Locating the share of In replaced by Sc that yields a desired lattice parameter a for NaInS2 (R-3m)

We determine the share of In replaced by Sc at which NaInS2 (R-3m) attains a lattice parameter a of 3.78 Å to within 0.01 Å, using PBEsol in VASP 6.6.1. No setting other than 0, 33.3, 66.7 and 100 % can be sampled.

The first run, at 100 %, gives 3.72 Å. The first run used a setting at one end of the available range and gave a value below the target, so only settings on one side remain. The next run, at 33.3 %, gives 3.78 Å. This meets the target: at 33.3 %, the result is 3.78 Å, after two runs.